# Ti2O3 (R-3m): finding the pressure that gives the wanted minimum direct gap

Our target is a minimum direct gap of 0.566 eV for Ti2O3 (R-3m), within 0.007 eV. We vary the pressure and calculate each setting with PBE in Quantum ESPRESSO. We restrict the search to 0, 1.5, 3 and 6 GPa, since the setup allows runs at these settings only.

We begin with a run at 0 GPa, which gives 0.605 eV.
At the outermost setting the first run gives a value that is too high. The remaining candidates all lie on one side, and the next run, with 1.5 GPa, gives 0.584 eV.
The last two runs define a straight line that meets the target at roughly 2.8 GPa. We take 3 GPa, the nearest available setting, and obtain 0.564 eV.
This lies within the tolerance, and the search closes after three runs.